## Screening crystals of space group Fmm2 that contain silicon by formation energy

I searched 13 crystals of space group Fmm2 that contain silicon for a formation energy of -0.4669 eV/atom, allowing 0.1000 eV/atom either way, calculating one candidate at a time with SevenNet-l3i5 in SevenNet. Earlier calculations give the volume per atom for all candidates. I list them below.

```
candidate,volume per atom (Å³)
VWMoSi6,13.38
W3Si5Ge,14.00
K2Sr8Si3S5,29.78
HfSi3O8,20.71
TiSi3O8,19.65
W3Si4Ge2,14.26
ZrSi3O8,21.01
W3Si2Ge4,14.76
V4Co2Ni2Si3Ge,13.69
Cs2SiCl3F3,27.37
Si3CO8,15.70
W3SiGe5,15.08
V4Co2Ni2SiGe3,14.06
```

The choice of candidates follows earlier results for crystals of space group Fmm2 that contain silicon: there, those whose volume per atom is larger mostly have a formation energy that is lower. For the first candidate, ZrSi3O8, I obtained -2.8603 eV/atom. That is too low, so I moved to a crystal with a smaller volume per atom: VWMoSi6, at 13.38 Å³. It gave -0.4315 eV/atom. That is the crystal I was looking for: VWMoSi6, with -0.4315 eV/atom, found in two runs.